The entropy at 298 K across crystals that contain lithium and how to locate a target value

Here we search 13 crystals that contain lithium for an entropy at 298 K of 34.10 J/(K·mol of atoms) within 0.70 J/(K·mol of atoms). We run PET-OMAD-S calculations in UPET, one candidate after the other. Earlier calculations provide the mean nearest-neighbour distance for all candidates, listed here.

<table>
<tr><th>candidate</th><th>mean nearest-neighbour distance (Å)</th></tr>
<tr><td>LiInGe (half-Heusler)</td><td>2.724</td></tr>
<tr><td>Na2LiY3S6 (C2/m)</td><td>2.737</td></tr>
<tr><td>Li2AuSn (F-43m)</td><td>2.785</td></tr>
<tr><td>LiAl (Fd-3m)</td><td>2.736</td></tr>
<tr><td>Li8Te3S (Pm-3m)</td><td>2.615</td></tr>
<tr><td>BaLiSb (P6_3/mmc)</td><td>3.077</td></tr>
<tr><td>LiTaO3 (P6_322)</td><td>2.004</td></tr>
<tr><td>LiCu2Ge (Heusler)</td><td>2.513</td></tr>
<tr><td>LiGaGe (half-Heusler)</td><td>2.571</td></tr>
<tr><td>LiZnP (half-Heusler)</td><td>2.456</td></tr>
<tr><td>Li4Zn4As3P (P-43m)</td><td>2.500</td></tr>
<tr><td>Li2HgI4 (P-42m)</td><td>2.746</td></tr>
<tr><td>K4Li4Te3S (I4mm)</td><td>2.882</td></tr>
</table>

The search is guided by a trend seen in earlier results for crystals that contain lithium, where a larger mean nearest-neighbour distance mostly goes with a higher entropy at 298 K.

The first candidate is K4Li4Te3S, and its entropy at 298 K comes out as 36.81 J/(K·mol of atoms). Since we are above the target, we move to a smaller mean nearest-neighbour distance. The candidate is Li2AuSn (2.785 Å), and it gives 33.97 J/(K·mol of atoms). So this crystal fits the target within the tolerance, and we stop here.